## Finding among crystals that contain oxygen a crystal with a target effective electron mass

Using revPBE+D3(BJ) in Quantum ESPRESSO 7.5, we calculated the effective electron mass of one candidate at a time, looking among 11 crystals that contain oxygen for a value of 0.551 mₑ within 0.010 mₑ.

Earlier calculations had given the band gap for every candidate. These values are collected in the following table.

<table>
<tr><th>candidate</th><th>band gap (eV)</th></tr>
<tr><td>MgZnO2 (R-3m)</td><td>2.387</td></tr>
<tr><td>MgO (rock salt)</td><td>5.009</td></tr>
<tr><td>KBiO2 (P4mm)</td><td>0.741</td></tr>
<tr><td>Ca4SO3 (Pm-3m)</td><td>2.924</td></tr>
<tr><td>Ca4S3O (Pm-3m)</td><td>2.249</td></tr>
<tr><td>LaAlO3 (cubic perovskite)</td><td>3.597</td></tr>
<tr><td>SrO (rock salt)</td><td>3.428</td></tr>
<tr><td>MgGeO3 (P4mm)</td><td>1.471</td></tr>
<tr><td>SiGeO4 (Cmmm)</td><td>3.103</td></tr>
<tr><td>CaO (rock salt)</td><td>3.745</td></tr>
<tr><td>BaO (rock salt)</td><td>2.179</td></tr>
</table>

Among crystals that contain oxygen, earlier results showed that the effective electron mass was mostly larger where the band gap was larger. The search followed this trend.

The search started with KBiO2. Its effective electron mass was 0.319 mₑ. Since the value was below the target, the search moved to a larger band gap with SiGeO4, at 3.103 eV, which gave 0.349 mₑ. The value lay below the target, so the search moved to a larger band gap. For CaO, with 3.745 eV, the calculation gave 0.573 mₑ. A straight line through the last two results put the target at a band gap of about 3.682 eV. Of the remaining candidates, LaAlO3 came nearest, at 3.597 eV, and gave 0.557 mₑ. The value was close enough to 0.551 mₑ, and the search stopped with this crystal.